### Target in-plane stress for HfO2 (I4_1/amd): search over biaxial strain in the (001) plane

This search targets an in-plane stress of 2.47 GPa, within 0.30 GPa, for HfO2 (I4_1/amd), varying the biaxial strain in the (001) plane. All runs use MACE-MPA-0+D3(BJ) in MACE. Calculations are available only at the following settings: -1, -0.5, +0.5 and +1 %.

A first calculation at -1 % gives -2.58 GPa. It is known that more stretching needs more tensile stress. As the value was too low, the search moved to +0.5 %, and the result was 1.30 GPa. From a straight line through the two latest runs, the target lies at about +0.95 %. The nearest setting available is +1 %. It gives 2.60 GPa. This is within the tolerance, and the search was stopped after three runs.

All runs are collected in the following table in the order of execution.

\begin{tabular}{lr}
\hline
strain (\%) & in-plane stress (GPa) \\
\hline
-1 & -2.58 \\
0.5 & 1.30 \\
1 & 2.60 \\
\hline
\end{tabular}